**A search among crystals that contain germanium for a chosen band gap**

The task: among 11 crystals that contain germanium, find one with a band gap of 5.03 eV, within 0.20 eV. Each candidate is calculated in turn with G0W0@r2SCAN in VASP 6.6.1. Each crystal structure was first relaxed with HSE06, then used in these calculations. We already have the mean atomic mass for all candidates:

| candidate | mean atomic mass (u) |
|---|---|
| Ge2TeSe (R3m) | 88.0 |
| Ti4NiPt3Ge4 (P-43m) | 93.8 |
| Mg3BeGe4P8 (C2) | 38.8 |
| MgGeP2 (I-42d) | 39.7 |
| ZnGeO3 (R-3) | 37.2 |
| SiGe (P-3m1) | 50.4 |
| HfGeN2O (Cc) | 59.0 |
| Mg2SiGeO6 (C2/m) | 24.5 |
| Si3Ge3N8 (R3) | 29.6 |
| TiNiGe (half-Heusler) | 59.7 |
| GePb3Te4 (R3m) | 150.6 |

We can use a trend here. Earlier results for crystals that contain germanium show that the band gap is mostly smaller where the mean atomic mass is higher. This points to the next candidate. We start with ZnGeO3. The result is 4.75 eV. That is too low. So a crystal with a lower mean atomic mass comes next: Si3Ge3N8, whose mean atomic mass is 29.6 u. It gives 5.16 eV. That is close enough to 5.03 eV. The search ends after two runs.